Using the unnamed code with PBE, runs at several values of the pressure are made until the density of Si2SnPb5 (P3m1) is within 0.05 g/cm³ of 7.92 g/cm³. Runs are available only at the following settings: 0, 1.5, 3 and 6 GPa.

At 0 GPa, the starting point, the result is 6.91 g/cm³. So far the result is too low. It is known that pressure raises the density, which points the search toward 3 GPa. That run gives 7.48 g/cm³. Drawing a straight line through the last two results puts the target near 5.3 GPa. The closest setting on offer is 6 GPa, and it gives 7.94 g/cm³. That is within the tolerance of the target, so the search ends after three runs in total.